# Search over biaxial strain in the (11-20) plane for a chosen density of HfTi2N3 (P-3m1)

The target was a density of 8.379 g/cm³ for HfTi2N3 (P-3m1), within 0.020 g/cm³, reached by varying the biaxial strain in the (11-20) plane. The calculations used MACE-MPA-0 in MACE. Runs were possible only at -1.6, -0.8, 0, +0.8 and +1.6 %.

At 0 %, the first run gave 8.478 g/cm³. The last value came out too high. As stretching a crystal usually lowers its density, the appropriate side was clear, and +1.6 % produced 8.302 g/cm³. From a straight line through the last two points, the target lay at about +0.90 %. A run at the nearest available setting, +0.8 %, returned 8.389 g/cm³. The result fell inside the tolerance, so no further runs were made. The search took three runs.